At which strain along [100] under uniaxial stress does the mean nearest-neighbour distance of BaMgTe2O7 (Ama2) come to 2.002 Å, within 0.001 Å? We answer this with PBE calculations in GPAW 26.7.0. Runs are available at -3, -1.5, 0, +1.5 and +3 % and at no other setting.

We start at 0 % and obtain 2.010 Å. It is known that stretching a crystal usually moves its atoms apart. As the present result is too high, the search continues with -1.5 % and finds 2.006 Å. A straight line through the two latest points meets the target near -3.0 %. At -3 %, the closest available setting, we obtain 2.002 Å. The value is close enough to the target, so the search concludes after three runs.